Search over biaxial strain in the (0001) plane for the volume per atom of GaAlP2 (P3m1)

For GaAlP2 (P3m1), the biaxial strain in the (0001) plane giving a volume per atom of 20.091 Å³, within 0.060 Å³, was sought. The runs used rev-vdW-DF2 in VASP. Runs were available for -2, -1, 0, +1 and +2 %, and only for these.

The search began at 0 %, which gave 20.614 Å³. The result up to this point was too high, and stretching a crystal usually gives it more volume. The search accordingly moved to -1 %, where the value was 20.290 Å³.

From the last two runs, a linear estimate placed the target near -1.6 %. Since -2 % was the closest available setting, it was used, giving 19.970 Å³. No setting met the tolerance. The target of 20.091 Å³ lay between the results for the neighbouring settings -2 % and -1 %, but neither was close enough. The closest was -2 %, with 19.970 Å³, and a straight line between the two results reached the target at about -1.6 %.